# Strain along [0001] under uniaxial stress as a handle on the band gap of GaAlAs2 (R3m)

For GaAlAs2 (R3m), the task is to tune the strain along [0001] under uniaxial stress until the band gap is 0.71 eV to within 0.01 eV. The calculations were done with PBEsol in VASP 6.6.1. We can only run at 0, +1.2, +2.4 and +3.6 %, which means the closest match among those is the best we can report.

Starting at 0 %, the result is 0.81 eV.

That first value was too high, and because it came from the setting at the edge of the range, there's just one direction left to try. +2.4 % came next and gave 0.71 eV. That's within the tolerance, so the search is done.